At which thickness of a film with (100) faces does the minimum direct gap of Al4N3F3 (C2) come to 1.763 eV, within 0.030 eV? The search answers this with PBEsol calculations in GPAW. Calculations are available only at 4.1, 8.1, 12.2 and 16.2 Å.

Run 1 is at 8.1 Å and gives 1.550 eV. The result is too low. A single run cannot show the direction. The next run is at 12.2 Å, and it gives 1.670 eV. The direction is right, the step too short. The next setting is 16.2 Å. It yields 1.747 eV. The result matches the target of 1.763 eV within the tolerance. No further run is needed.